Here is the question. At which biaxial strain in the (0001) plane does the band gap of BN (P6_3/mmc) reach 7.080 eV, within 0.010 eV? We answer it with MN15 calculations in VASP 6.6.1. Before these calculations, the crystal structures had been relaxed. The method for that was r2SCAN+rVV10. There are runs at -2.4, -1.2, 0, +1.2 and +2.4 %. Those are the only settings we can use.

We start at +1.2 %. The result is 6.958 eV. The value is below the target. We do not yet know the direction, so the next run is at 0 %. That gives 7.017 eV. Use the last two points for a linear estimate. That gives about −1.3 %. The available setting nearest to it is −1.2 %, with 7.075 eV. This is close enough to 7.080 eV. We are done, after three runs.